Which of 10 crystals of three elements has a volume per atom of 17.88 Å³, within 0.20 Å³? The volume per atom is calculated with HSE12s in the unnamed code, one candidate at a time.

The mean atomic mass is already known for every candidate, as listed below.

\begin{tabular}{lr}
\hline
candidate & mean atomic mass (u) \\
\hline
SrPbO3 (I4/mcm) & 68.6 \\
Si4GeC3 (P-43m) & 27.6 \\
ScIn3C3 (P6\_3/mmc) & 60.8 \\
AlInAu6 (P4/mmm) & 165.5 \\
SrTaO3 (I4/mcm) & 63.3 \\
ScGa3C3 (P6\_3/mmc) & 41.5 \\
Si2GeC (P-4m2) & 35.2 \\
ScAl3C3 (P6\_3/mmc) & 23.1 \\
Si4Ge3C (P-43m) & 42.8 \\
AlInPt6 (P4/mmm) & 164.0 \\
\hline
\end{tabular}

We can be guided by a trend seen before in crystals of three elements: those with a higher mean atomic mass mostly have a larger volume per atom.

Starting with SrTaO3, we find a volume per atom of 12.89 Å³.

The result is below the target. The next candidate should have a higher mean atomic mass, so we take AlInAu6 (165.5 u) and obtain 17.68 Å³.

This crystal meets the requirement, and we stop here after two runs.